We calculate the density of states near the Fermi level of 8 crystals of space group Ima2 one after the other with r2SCAN in the unnamed code, until a value lies within 0.02 states/eV per atom of 0.31 states/eV per atom. For each candidate, the volume per atom is known from earlier calculations:

```
candidate  volume per atom (Å³)
NbCoMo                     14.6
HfMoSi                     16.3
ZrTaSi                     17.5
HfNbSi                     17.3
TiCoMo                     14.0
InSbTeSe                   31.8
HfTaSi                     17.1
HfWSi                      16.2
```

Within crystals of space group Ima2, earlier results link a larger volume per atom to a lower density of states near the Fermi level in most cases. Candidates are chosen with this in mind.

Candidate 1, NbCoMo, yields 1.00 states/eV per atom.

To bring the value down, ZrTaSi is chosen for its larger volume per atom of 17.5 Å³. It yields 0.51 states/eV per atom.

Since the value is above the target, the next candidate has a larger volume per atom: InSbTeSe at 31.8 Å³, giving 0.31 states/eV per atom.

The search therefore ends: this is the crystal sought.